# Searching among crystals that contain zirconium for a set value of volume per atom

The question is which of 12 crystals that contain zirconium has a volume per atom of 11.19 Å³, within 0.50 Å³. The volume per atom is calculated one candidate at a time with PBE in Quantum ESPRESSO. The table below lists the mean atomic mass of each candidate, which is already known.

```
candidate,structure,mean atomic mass (u)
Zr3TiO8,P-4m2,37
ZrTiSi2,Pmmm,49
Y2Zr3Hf2Ti,Fmm2,107
ZrZnP,P-62m,63
ZrSe2,fluorite,83
ScZr3Si4,Imm2,54
ZrTiPb2O6,Pmm2,65
CaZr2PbO6,Pmm2,53
ZrHfNb2N4,Pmc2_1,64
ZrNbCN,P4/mmm,53
Ba2ZrSnO6,Fm-3m,58
Zr2TiAl,R-3m,64
```

Among crystals that contain zirconium, a higher mean atomic mass mostly goes with a larger volume per atom. The search uses this rule to choose the next candidate. Candidate one is ZrNbCN. Its calculated volume per atom is 11.74 Å³. Too high, so we move to a lower mean atomic mass. The candidate is ZrTiSi2, at 49 u. The calculation yields 16.35 Å³. Against the trend, ZrTiSi2 gives a result further from the target. The search goes on, with mean atomic mass as a guide but not a rule. Since the value exceeds the target, the search turns to a crystal with a lower mean atomic mass, namely Zr3TiO8 (37 u). The result is 11.21 Å³. This matches the target of 11.19 Å³ within the tolerance. It is the crystal that was sought.